Tuning the lattice parameter a of ZnGaS2Cl (P2/m) by pressure

The goal is a lattice parameter a of 3.94 Å for ZnGaS2Cl (P2/m), within 0.01 Å. We vary the pressure and calculate with PBE in GPAW 26.7.0. Calculations are available only at 0, 1.5, 3 and 4.5 GPa.

At 0 GPa, the result is 4.13 Å. The current result is too high. It is known that pressure usually shortens the lattice parameters. The search therefore moves to 3 GPa, which gives 3.93 Å. The tolerance is met, and the search ends here.